Searching crystals of two elements for a crystal with a target elastic constant C44

Goal: an elastic constant C44 of 83.3 GPa (tolerance 5.0 GPa) among 12 crystals of two elements. Method: PW91 in GPAW, one candidate per run. Earlier calculations provide the volume per atom for all candidates. I list them here.

\begin{tabular}{lrr}
\hline
candidate & structure & volume per atom (Å³) \\
\hline
CdTe & wurtzite & 35.8 \\
YPt3 & Cu3Au type & 17.5 \\
LiAl3 & Cu3Au type & 16.4 \\
GaSb & zinc blende & 29.8 \\
GaN & wurtzite & 12.1 \\
SnS & rock salt & 24.8 \\
CdO & zinc blende & 16.8 \\
Li3Pb & Fm-3m & 18.8 \\
NaF & rock salt & 12.8 \\
MgO & rock salt & 9.6 \\
AlN & wurtzite & 10.7 \\
BAs & zinc blende & 13.9 \\
\hline
\end{tabular}

Earlier results for crystals of two elements link the two properties: a larger volume per atom mostly means a lower elastic constant C44. I pick the candidate accordingly. Starting candidate: AlN, result 111.6 GPa. To bring the value down, I picked CdO, with a larger volume per atom (16.8 Å³), and got 31.6 GPa. Linear estimate: volume per atom of about 12.9 Å³. Nearest remaining candidate: NaF, 12.8 Å³. Result: 27.2 GPa. Contrary to the rule of thumb, NaF lies further from the target. The volume per atom is evidently not all that counts, and I went on with further candidates. To bring the value up, I picked GaN, with a smaller volume per atom (12.1 Å³), and got 85.8 GPa. The calculation for GaN gave 85.8 GPa, which meets the target of 83.3 GPa. The search took four runs.